### Tuning the volume per atom of ZrCl4 (P2/c) through the strain along [100] under uniaxial stress

We look for the strain along [100] under uniaxial stress that brings the volume per atom of ZrCl4 (P2/c) to 27.33 Å³ (tolerance 0.01 Å³), calculating with PBE+D3(BJ) in VASP. The choice is limited to -3, -2, -1 and 0 %. Settings in between can't be run.

The first run, at 0 %, gives 27.56 Å³. The value so far is too high. Since stretching a crystal usually gives it more volume, the next setting to try is -2 %. It gives 27.37 Å³.

That was the right way, though not far enough. A run further on, at -3 %, gives 27.33 Å³. Good enough. The search is finished.